Screening crystals that contain vanadium by mean nearest-neighbour distance

Question: which of 10 crystals that contain vanadium has a mean nearest-neighbour distance of 2.1716 Å, within 0.0200 Å? We calculate the mean nearest-neighbour distance with MS-PBEl in VASP 6.6.1, one candidate at a time. For each candidate we already have the mean atomic mass:

```
candidate        mean atomic mass (u)
Ta2VN3 (R32)                     75.8
V2Ga (I4/mmm)                    57.2
NbVN2 (P3m1)                     43.0
V3Al2WC2 (P3m1)                  51.8
V3Mo (Fm-3m)                     62.2
MgVO2 (C2/m)                     26.8
V6SiSn (Pm-3)                    56.6
V2GaC (R-3m)                     45.9
V6SnPb (Pm-3)                    78.9
VMo (CsCl type)                  73.4
```

Earlier results on crystals that contain vanadium link the two properties. Where the mean atomic mass is higher, the mean nearest-neighbour distance is mostly larger as well, and this guides which candidate to try.

1. First candidate: V3Al2WC2. Its mean nearest-neighbour distance comes out at 2.2079 Å.
2. Since that is too high, we pick a crystal with a lower mean atomic mass, namely V2GaC at 45.9 u. It gives 2.1908 Å.

This crystal meets the condition, and the search ends here.